**The biaxial strain in the (111) plane needed for a target isotopically pure lattice thermal conductivity at 300 K in ZnSe (zinc blende)**

The question for this entry: at which biaxial strain in the (111) plane does the isotopically pure lattice thermal conductivity at 300 K of ZnSe (zinc blende) reach 19.83 W/(m K), within 0.20 W/(m K)? We answer it with PBEsol calculations in GPAW. Only -1, 0, +1 and +2 % are available as settings for a run.

Starting point: 0 %, which gives 21.32 W/(m K). We are above the target and do not yet know which way to move. So the next run is at +2 %, which gives 17.60 W/(m K).

The linear estimate from the two latest results is about +0.8 %. At +1 %, the nearest available setting, the result is 19.84 W/(m K). That is close enough to 19.83 W/(m K) to count, so the search ends after three runs.